For PbTe (rock salt), a band gap of 1.092 eV is wanted, with a tolerance of 0.020 eV. The strain along [111] under uniaxial stress is changed from run to run, and the band gap is calculated each time with r2SCAN in the unnamed code. Calculations can be run only at the following settings: 0, +1.2, +2.4 and +3.6 %.

To begin with, a calculation is made at +2.4 %. It gives 0.879 eV. Since the value is too low and the right direction is not yet known, a second run is made at 0 %. This gives 1.089 eV. The target is therefore met within the tolerance, and the search ends here after two runs.